**Determination of the biaxial strain in its plane at which ScGeBiTe4 (single layer) attains a prescribed mean nearest-neighbour distance**

It is asked at which biaxial strain in its plane the mean nearest-neighbour distance of ScGeBiTe4 (single layer) reaches 2.974 Å, within 0.001 Å. The question is answered by calculations with r2SCAN in VASP. The settings open to calculation are restricted to 0, +0.5, +1 and +1.5 %.

The starting point is 0 %, for which 2.964 Å is found.

Because the current result is too low and stretching a crystal usually moves its atoms apart, the search proceeds to +1 %. The value found there is 2.974 Å. The tolerance is thereby met, and no further runs are needed.